## Search over strain along [001] under uniaxial stress for a target volume per atom of Co4NiSi10 (C2/m)

We search for the strain along [001] under uniaxial stress that brings the volume per atom of Co4NiSi10 (C2/m) to 12.905 Å³ ± 0.006 Å³, using PET-OMat-S in UPET. No settings other than -1.6, -0.8, 0, +0.8 and +1.6 % can be run.

The search begins at 0 %, with a result of 12.838 Å³.

The current value is too low. It is known that stretching a crystal usually gives it more volume. Accordingly, +0.8 % comes next and yields 12.873 Å³.

The last two runs, joined by a straight line, point to about +1.53 %. At +1.6 %, the nearest setting available, the result is 12.906 Å³.

The search ends at +1.6 %, which gives 12.906 Å³ and so meets the target.